I used rev-vdW-DF2 in VASP 6.6.1 to find which of 14 crystals that contain tin reaches a bulk modulus of 116 GPa. The tolerance was 1 GPa, and each run covered one candidate.

The volume per atom of every candidate is already known from earlier calculations. I have listed them below.

```
candidate,structure,volume per atom (Å³)
Sn2H2Se,C2/m,20.68
LiPd2Sn,Heusler,15.66
SnSeS,P-3m1,24.63
SnPbBr6,P312,35.64
SnO,P4/nmm,17.91
SnSe,Pnma,27.35
SnS,Pnma,24.65
SnSeS,P3m1,24.63
SnS2,R-3m,23.03
ZnSnSeS,R3m,26.10
HfSnSe2S2,P-3m1,23.85
SnSe,Cmcm,26.78
SnBr2,CdI2 type,33.99
KSn2AsBr2,P-6m2,30.90
```

I went by a trend seen in earlier results for crystals that contain tin. Those with a larger volume per atom mostly have a lower bulk modulus. SnPbBr6 came first. Its bulk modulus is 9 GPa. The result is below the target. I moved to a crystal with a smaller volume per atom, SnO with 17.91 Å³. It comes out at 39 GPa. The value is too low. Next came LiPd2Sn, with a smaller volume per atom of 15.66 Å³. That gives 116 GPa. So this is the crystal that meets 116 GPa.